Selection by electronic permittivity among crystals of four elements

From a set of 9 crystals of four elements, a crystal with an electronic permittivity of 4.94, within 0.30, is to be found by successive LDA calculations with VASP. The crystal structures were not relaxed in these calculations but taken from a prior relaxation with PBE. Earlier calculations provide the band gap of every candidate, and these values are collected below.

```
candidate  structure  band gap (eV)
YScIn2N4        Pmm2           1.26
RbKHfCl6       F-43m           3.91
ScAlInN3        P3m1           1.56
MgPbSeS          R3m           1.62
ZnPbSeS          R3m           1.00
CsTlSnF6        P3m1           4.76
KNaH2S2           Pm           2.56
TaSi2BiO8      I-4m2           1.63
ScAl2InN4       P3m1           1.61
```

Among crystals of four elements, a lower electronic permittivity has mostly been found together with a larger band gap in earlier work. The selection is guided accordingly.

1. KNaH2S2 is calculated first and gives 3.09.
2. A smaller band gap is sought next because the value is too low, and TaSi2BiO8, with a band gap of 1.63 eV, gives 4.85.

The target of 4.94 is thus met by this crystal, and no further candidates were examined.